# Tuning the volume per atom of AlInAsP (R3m) through the biaxial strain in the (0001) plane

We look for the biaxial strain in the (0001) plane that brings the volume per atom of AlInAsP (R3m) to 23.7 Å³ (tolerance 0.1 Å³), calculating with PBEsol+D3(BJ) in VASP. Calculations can be done at 0, +1, +2 and +3 % and at no other setting.

We start at 0 % and get 23.4 Å³. So far the result is too low. We know that stretching a crystal usually gives it more volume. That points to +2 %, which gives 24.1 Å³. Going by a straight line through the last two results, the target should be near +0.9 %. At +1 %, the nearest setting, we get 23.7 Å³. This meets the target, and we stop.